Candidates among crystals that contain hafnium for a wanted formation energy

Here is how I searched 9 crystals that contain hafnium for a formation energy of -3.482 eV/atom, within 0.100 eV/atom. The runs used r2SCAN in VASP 6.6.1, one candidate at a time. From earlier calculations, the candidates have the following mean nearest-neighbour distances.

| candidate | mean nearest-neighbour distance (Å) |
|---|---|
| Hf3Si3P8 (C2) | 2.3361 |
| Sr2HfRuO6 (C2/m) | 2.1112 |
| HfSnS4 (I2_12_12_1) | 2.4856 |
| NaLaZrHfO6 (I-4) | 2.1632 |
| La2Hf2O7 (Fd-3m) | 2.1486 |
| Zr2Hf2TaNbN6 (Amm2) | 2.2045 |
| Hf2NbN3 (Cmcm) | 2.2107 |
| HfTi3Si4Ge4 (C2) | 2.5737 |
| HfSnO4 (I4_1md) | 2.0664 |

The choice follows a trend seen for crystals that contain hafnium: where the mean nearest-neighbour distance is larger, the formation energy is mostly higher too. The first run was for HfTi3Si4Ge4. It gave a formation energy of -0.430 eV/atom. The result was above the target. So I went to a smaller mean nearest-neighbour distance and chose NaLaZrHfO6 (2.1632 Å). That gave -3.552 eV/atom. That matches -3.482 eV/atom within the tolerance. This is the one. It took two runs.